### The volume per atom of LuZnAgP2 (P3m1) as a function of strain along [0001] under uniaxial stress

To pin down the strain along [0001] under uniaxial stress at which LuZnAgP2 (P3m1) had a volume per atom of 18.27 Å³, within 0.01 Å³, a series of SevenNet-0+D3(BJ) runs was made in SevenNet. Only a fixed set of settings was available for the simulations: -1, 0, +1 and +2 %.

Starting at 0 %, the calculation returned 18.33 Å³. With the current value too high, the search drew on a basic fact: stretching a crystal usually gives it more volume. Following it, the next run was made at -1 % and gave 18.27 Å³. That was close enough to 18.27 Å³, and the search ended after two runs.